The question is which of 11 crystals of four elements has a mean nearest-neighbour distance of 1.9835 Å, within 0.0200 Å. I calculate the mean nearest-neighbour distance with revPBE in the unnamed code, one candidate at a time. The mean atomic mass is already known for every candidate and is listed below.

\begin{tabular}{lrr}
\hline
candidate & structure & mean atomic mass (u) \\
\hline
Li3Al2GaO6 & C2/m & 20.04 \\
Li3AlGa2O6 & C2/m & 23.60 \\
Ti3W3SiGe2 & P-62m & 96.50 \\
Fe4Ni3PdB8 & Cm & 37.02 \\
Ba2ZrPbO6 & P4/mmm & 66.91 \\
Sc2Ni3Ru3C2 & P-4m2 & 59.32 \\
Ba2PbBiS6 & C2/m & 88.32 \\
MgIn2SnO6 & P-6m2 & 46.86 \\
BaHf2PbO6 & P4/mmm & 79.75 \\
Sc2Fe3Ru3C2 & P-4m2 & 58.47 \\
Sr2ZrHfO6 & I4/m & 54.09 \\
\hline
\end{tabular}

I picked the candidate using earlier results for crystals of four elements, where the mean nearest-neighbour distance is mostly larger when the mean atomic mass is higher.

The first calculation, for Li3AlGa2O6, gives a mean nearest-neighbour distance of 2.0176 Å. That is too high, so the next candidate should have a lower mean atomic mass. I chose Li3Al2GaO6, whose mean atomic mass is 20.04 u. It gives 1.9974 Å. That is within tolerance of the target, so this is the crystal the search was for.